Which of 10 crystals with the rutile structure has a band gap of 5.0 eV, within 0.1 eV? The band gap is calculated with rev-vdW-DF2 in CP2K 2026.2, one candidate at a time.

From earlier calculations, the mean nearest-neighbour distance is known for every candidate:

```
candidate  mean nearest-neighbour distance (Å)
SnO2                                      2.10
IrS2                                      2.33
IrO2                                      1.96
MgH2                                      1.94
Zr2N                                      2.27
IrSe2                                     2.47
WO2                                       1.97
SiO2                                      1.78
GeO2                                      1.91
TiO2                                      1.96
```

Earlier results for crystals with the rutile structure suggest that a larger mean nearest-neighbour distance usually comes with a smaller band gap. The search uses this. The first candidate is Zr2N, with a band gap of 0.0 eV. Below the target. SiO2 has a smaller mean nearest-neighbour distance, 1.78 Å, and gives 5.0 eV. This crystal meets the target of 5.0 eV, and the search ends after two runs.